### The change in volume per atom across point defects in crystals that contain antimony and the crystal closest to a target

We are looking among 9 point defects in crystals that contain antimony for one with a change in volume per atom of 1.610 %, give or take 0.200 %. Each candidate is calculated separately with r2SCAN in the unnamed plane-wave code. The table shows the distance to the site's neighbours of every candidate, taken from earlier calculations.

```
candidate    crystal structure                      defect  mean distance to neighbours (Å)
Ga4SnSb2Te               I-42m   P-doped, cell of 32 atoms                            2.424
GaIn3Sb2As2                 Pm                    12.5% Sn                            2.887
Al4SbP3                    R3m  Ge-doped, cell of 32 atoms                            2.454
AlIn5Sb4N2                  Pm                      20% Ge                            1.909
In2SbAs                  P-4m2  Te-doped, cell of 32 atoms                            2.956
GaCdSbS                    R3m  Pb-doped, cell of 28 atoms                            2.847
Al3Ga4Sb7                   Cm  As-doped, cell of 42 atoms                            2.507
In2SbP                     R3m                    7.14% Cd                            2.700
Al2Ga4SbAs5                 Pm  Ge-doped, cell of 48 atoms                            2.433
```

We can use what is known for point defects in crystals that contain antimony. In earlier results, those with a larger distance to the site's neighbours mostly had a larger change in volume per atom, so that is how we pick.

1. The first candidate is Ge-doped Al2Ga4SbAs5, and its change in volume per atom comes out as −1.045 %.
2. Below the target, so a larger distance to the site's neighbours is next: GaIn3Sb2As2 with 12.5% Sn with 2.887 Å. Result: −0.236 %.
3. Too low. We move to a larger distance to the site's neighbours and take Te-doped In2SbAs, with 2.956 Å, which gives 2.327 %.

So here is where the search ends. Going by the results so far and the rule we searched with, the crystal we want should have a distance to the site's neighbours between 2.887 Å and 2.956 Å. None of the untried candidates falls in that window. The closest we got was Te-doped In2SbAs, at 2.327 %.